Among 9 films with (001) faces that contain oxygen, one with an ionisation energy of 7.5 eV ± 0.1 eV is sought. Each candidate is calculated in turn, using r2SCAN in GPAW 26.7.0. The calculations use structures relaxed earlier with PBEsol.

For each candidate, the band gap is already available from earlier calculations. Values are listed below.

| candidate | crystal structure | film | band gap (eV) |
|---|---|---|---|
| BiVO4(001) | I4_1/a | 8.7 Å | 2.1 |
| SiO2(001) | rutile | 8.1 Å | 3.4 |
| TiSiO4(001) | P2/c | 8.9 Å | 2.1 |
| HfO2(001) | – | 8 Å, O at the surface | 4.7 |
| Sr2Cd3O5(001) | – | 12 Å, Sr at the surface | 1.0 |
| NiO(001) | rock salt | 4.1 Å | 0.2 |
| Hf3Se2O4(001) | – | 8 Å, Se at the surface | 1.3 |
| Mg3Ge2O5(001) | – | 10 Å, Ge at the surface | 2.2 |
| Zn2Cd3O5(001) | – | 12 Å, Zn at the surface | 0.3 |

For films with (001) faces that contain oxygen, earlier results indicate that band gaps and ionisation energies mostly rise together. Candidates are chosen accordingly.

Candidate 1, NiO(001): ionisation energy 3.8 eV.

That is too low. Next comes a crystal with a larger band gap: SiO2(001), at 3.4 eV. It gives 7.1 eV.

The value is too low. HfO2(001), with a larger band gap of 4.7 eV, comes next and gives 7.6 eV.

This meets the target. Result: HfO2(001), 7.6 eV, after three runs.